For 12 crystals of space group R3m, the task is to find one whose band gap equals 1.6 eV within 0.1 eV, by calculating the band gap of single candidates in VASP 6.6.1 with HSE06. Prior to these calculations, the structures had been relaxed using PBEsol. The mean atomic mass is known for all candidates, as shown in the table.

\begin{tabular}{lr}
\hline
candidate & mean atomic mass (u) \\
\hline
ScAlBi2O6 & 58.59 \\
Tl3BiSe3 & 151.29 \\
Mg5TeS4 & 37.74 \\
ScInSeS & 67.70 \\
Ga3AlAs4 & 66.98 \\
GaInSbP & 84.32 \\
GaInO3 & 46.51 \\
LiGaSe2 & 58.65 \\
ScInPN & 51.19 \\
AlGa4As3P2 & 59.26 \\
ScAlO3 & 23.99 \\
Tl3AsSe3 & 132.14 \\
\hline
\end{tabular}

The choice of candidates is guided by earlier results for crystals of space group R3m, in which a higher mean atomic mass mostly goes with a smaller band gap.

The search begins with GaInSbP, giving 0.8 eV. To bring the value up, the next pick had a lower mean atomic mass. It was Ga3AlAs4, whose mean atomic mass was 66.98 u, and the result was 1.6 eV. This is within the tolerance of the target, so this crystal is the one sought, and the search was ended after two runs.